**Determination of the biaxial strain in the (001) plane that yields a target density in SiO2 (I-42d)**

For SiO2 (I-42d), the biaxial strain in the (001) plane is sought at which the density comes to 2.207 g/cm³, with a tolerance of 0.007 g/cm³. The runs are PBEsol calculations performed in VASP. Only the settings -2, -1, 0, +1 and +2 % are accessible to the calculations.

At 0 %, the first calculation yields 2.169 g/cm³. The current value is too low. It is known that stretching a crystal usually lowers its density. The search therefore moves to -1 %, which yields 2.204 g/cm³. Since this is within the tolerance, the search terminates here, having required two runs.